Find, among 10 crystals of space group R3m that contain nitrogen, one with a density of 5.3 g/cm³ within 0.1 g/cm³. Each candidate is calculated in turn with WC in Quantum ESPRESSO.

The table below lists the mean atomic mass of each candidate, known in advance.

```
candidate	mean atomic mass (u)
NaCNO	16.25
MgSnN2	42.76
B2PN	16.65
LaAgNCl	74.06
BaSrIN	91.46
B2AsN	27.64
BaSrNCl	68.60
BaSrBrN	79.72
AgNO3	33.97
B2SbN	39.35
```

For crystals of space group R3m that contain nitrogen, earlier results show that those with a higher mean atomic mass mostly have a higher density, so the choice follows mean atomic mass.

First, BaSrNCl. Its density comes out as 4.6 g/cm³. This is too low, so a crystal with a higher mean atomic mass comes next: BaSrBrN, with a mean atomic mass of 79.72 u. It gives 5.1 g/cm³. A straight line through the last two results puts the target at a mean atomic mass of about 84.17 u. Of the crystals left, BaSrIN comes nearest (91.46 u), and it gives 5.4 g/cm³. This is the one looked for. It agrees with 5.3 g/cm³ within the tolerance.